Finding the pressure that gives Al2GaN3 (C222) the wanted minimum direct gap

This entry tracks the search for the pressure that brings the minimum direct gap of Al2GaN3 (C222) to 4.46 eV, within 0.01 eV, using LAK calculations in VASP. All geometries were relaxed with r2SCAN first, and the values here were calculated on those. The available runs cover 0, 2.5, 5 and 7.5 GPa, and nothing in between or beyond.

Starting at 7.5 GPa, we get 4.49 eV.

An extreme setting was tried first. The value there is too high. Only one direction is left open. Setting 5 GPa is run next. It yields 4.46 eV. This is close enough to the target of 4.46 eV, and the search ends after two runs.